To find a transverse speed of sound of 3.14 km/s within 0.04 km/s among 10 crystals that contain copper, candidates are calculated one at a time with MACE-MPA-0 in MACE 0.3.16. The table lists the volume per atom of each candidate from previous calculations.

```
candidate,structure,volume per atom (Å³)
LuYCu6,R-3m,16.97
AlNiCuAg,P4mm,13.57
CoCu2Ag2Rh3,P1,14.30
CoCuSn8,C222,23.49
MgCuO2,Cm,12.01
AlCuHg2Se4,I-4,26.28
NiCu2Ag,P4/mmm,13.21
Fe2CoCu,Cmmm,11.69
CoNiCu2,Cmmm,11.48
Ni7Cu,Fm-3m,11.02
```

Earlier results for crystals that contain copper show that those with a larger volume per atom mostly have a lower transverse speed of sound, which guides the choice. For the first candidate, CoCu2Ag2Rh3, the transverse speed of sound is 2.24 km/s. Since the result is too low, we turn to a smaller volume per atom and take Ni7Cu (11.02 Å³). It gives 3.16 km/s. This crystal matches the target of 3.14 km/s within tolerance and is the one sought, found after two runs.